### Searching crystals of space group I-4m2 that contain sulfur for a wanted value of band gap

Using PBE in the unnamed code, we calculated the band gap of one candidate at a time, looking among 12 crystals of space group I-4m2 that contain sulfur for a value of 1.61 eV within 0.08 eV. For every candidate, the mean atomic mass had been known beforehand. The table below gave it.

| candidate | mean atomic mass (u) |
|---|---|
| Zn5Se3S2 | 63 |
| Zn5S3O2 | 46 |
| MnS | 43 |
| Zn3Se2S | 64 |
| Mg2ZnS3 | 35 |
| BeCd2S3 | 55 |
| ZnCd2S3 | 64 |
| ZnCd2SeS2 | 72 |
| CdS | 72 |
| Mg2CdS3 | 43 |
| Cd5Se2S3 | 82 |
| Be3Se2S | 36 |

Earlier data on crystals of space group I-4m2 that contain sulfur showed a higher mean atomic mass mostly paired with a smaller band gap. The next candidate was chosen with this in mind.

For the first candidate, Zn3Se2S, the calculation gave 1.36 eV.

The last value fell short of the target, so BeCd2S3, with its lower mean atomic mass of 55 u, was calculated next, giving 1.65 eV.

This crystal fell within the tolerance, so the search was complete after two runs.